We determine the biaxial strain in the (001) plane at which the band gap of CuCrO2 (C2/m) reaches 1.208 eV to within 0.004 eV, using PBEsol calculations in VASP. Runs are available exclusively at -1, -0.5, 0, +0.5 and +1 %, and no intermediate settings were examined.

The search begins at -0.5 %, where the value is 1.149 eV. As the result lies below the target and the direction of change is not yet known, a second calculation is carried out at 0 %. It gives 1.172 eV. A straight line through the last two runs reaches the target at approximately +0.78 %. The nearest available setting, +1 %, gives 1.206 eV. The target is reproduced within the tolerance, and the search terminates at this point.